### The band gap of crystals that contain arsenic and selection of a candidate with the target value

Among 12 crystals that contain arsenic, the one with a band gap of 0.39 eV, within 0.05 eV, was sought. The band gap was calculated for one candidate at a time at the LDA level with SIESTA. Prior to these calculations, all structures were relaxed at the PBE level.

The candidates are listed below together with their known mean atomic mass.

```
candidate      structure  mean atomic mass (u)
Cr2PbAs2H2O10       C2/m                 36.65
AlGa2SbAs2            Cm                 73.01
Y2TaAsO8              Cm                 46.81
SnAs2Te2S2         I-4m2                 83.98
RbBaFe4As4          Cmmm                 74.59
Al5GaSb2As4           P1                 62.32
Al6SbAs4P             Cm                 51.19
Ga4Sb2AsP             P1                 78.54
Al6Sb2As3P          P3m1                 55.10
Ga5As4P              R3m                 67.93
Al3Ga2Sb4As         Imm2                 78.24
CrFeAs             P-62m                 60.92
```

For crystals that contain arsenic, earlier results indicate that the band gap is mostly smaller when the mean atomic mass is higher. This relation was applied in selecting the candidates.

The search was started with Y2TaAsO8, giving 2.25 eV. The value being above the target, the next candidate was SnAs2Te2S2, which has a higher mean atomic mass (83.98 u). It gave 0.00 eV. A straight line through the last two results put the target at a mean atomic mass of about 77.54 u. Of the candidates left, Al3Ga2Sb4As came nearest, at 78.24 u, and gave 0.39 eV. This crystal is therefore the one that was sought, and the search was ended.